At which biaxial strain in the (0001) plane does the mean nearest-neighbour distance of Li3Sb (P6_3/mmc) reach 2.727 Å, within 0.004 Å? Calculations with PBEsol in VASP answer this. Runs are available only at 0, +1.2, +2.4 and +3.6 %.

Starting at 0 %, we obtain 2.681 Å.
+2.4 % is run next, because the value is too low and stretching a crystal usually moves its atoms apart. It gives 2.718 Å.
Still short of the target after the last step, we go further to +3.6 %, which yields 2.737 Å.
The search ends without a match. The target, 2.727 Å, lies between the results for the neighbouring settings +2.4 % and +3.6 %, yet both miss it by more than the tolerance. +2.4 % comes closest, at 2.718 Å. Linear interpolation puts the target near +3.0 %.